## A wanted maximum zone-centre phonon frequency without LO shift among crystals of two elements

Target: a maximum zone-centre phonon frequency without LO shift of 272.2 cm⁻¹, tolerance 30.0 cm⁻¹, among 15 crystals of two elements. The calculations use r2SCAN in the unnamed code and treat one candidate at a time. Earlier calculations supply the mean nearest-neighbour distances listed here for all candidates.

| candidate | mean nearest-neighbour distance (Å) |
|---|---|
| Ni5Sn (R32) | 2.51 |
| EuSn3 (Cu3Au type) | 3.36 |
| In2Rh (P4/mmm) | 2.74 |
| TiS (NiAs type) | 2.48 |
| Si3Ge (P2/m) | 2.36 |
| CdP2 (Pna2_1) | 2.30 |
| ScTe (NiAs type) | 2.95 |
| BaSi2 (CdI2 type) | 2.73 |
| BN (zinc blende) | 1.56 |
| Si3C (P2_1/m) | 2.02 |
| NiW (Pmma) | 2.59 |
| MgH2 (Pnma) | 1.98 |
| TaC (WC type) | 2.27 |
| CuIr (Pmmn) | 2.58 |
| TaMo (CsCl type) | 2.78 |

Earlier results on crystals of two elements guide the selection. Where the mean nearest-neighbour distance is larger, the maximum zone-centre phonon frequency without LO shift is mostly lower.

The search begins with CdP2, whose maximum zone-centre phonon frequency without LO shift is 463.7 cm⁻¹. That is too high, so the next candidate has a larger mean nearest-neighbour distance: CuIr, at 2.58 Å. It gives 224.0 cm⁻¹. The linear estimate from the last two results is a mean nearest-neighbour distance of about 2.52 Å. The nearest remaining candidate is Ni5Sn, at 2.51 Å, which gives 280.0 cm⁻¹. This crystal is the one the search looks for, and the search ends after three runs.